### Finding the biaxial strain in the (010) plane at which YSc2AlN4 (C2/m) reaches a wanted band gap

We look for the biaxial strain in the (010) plane at which YSc2AlN4 (C2/m) has a band gap of 0.32 eV (to within 0.01 eV), using PBEsol in Quantum ESPRESSO 7.5. Runs can be performed at -1, 0, +1 and +2 %, but not at any intermediate setting.

At 0 %, the first result is 0.25 eV. Too low so far. To see which way to move, we add a run at +1 %, giving 0.29 eV.

Drawing a straight line through the latest two points puts the target near +1.8 %. At +2 %, the closest setting, the result is 0.32 eV. That result meets the target of 0.32 eV within the tolerance, and we stop after three runs.